## Crystals of space group Pmma that contain iridium: identification of a crystal with a specified formation energy

Which of 9 crystals of space group Pmma that contain iridium has a formation energy of -0.6619 eV/atom within 0.0200 eV/atom? To answer this, the formation energy was calculated candidate by candidate using PBEsol in VASP.

Known values of the mean atomic mass for the candidates are as follows.

| candidate | mean atomic mass (u) |
|---|---|
| Al2CoIr | 76 |
| Y2MgAlIr2 | 102 |
| CaZrIr4 | 150 |
| SrCd4Ir | 122 |
| IrW | 188 |
| IrMo | 144 |
| NbIr | 143 |
| TiIr | 120 |
| IrMoO5 | 53 |

Within crystals of space group Pmma that contain iridium, earlier results link a higher mean atomic mass to a higher formation energy in most cases. The candidates were chosen on this basis. Starting with IrMo, the formation energy comes out as -0.3526 eV/atom. This is above the target, so a crystal with a lower mean atomic mass was chosen next: Y2MgAlIr2, whose mean atomic mass is 102 u. It gives -0.6545 eV/atom. With this result within the tolerance, the search is complete. It required two runs.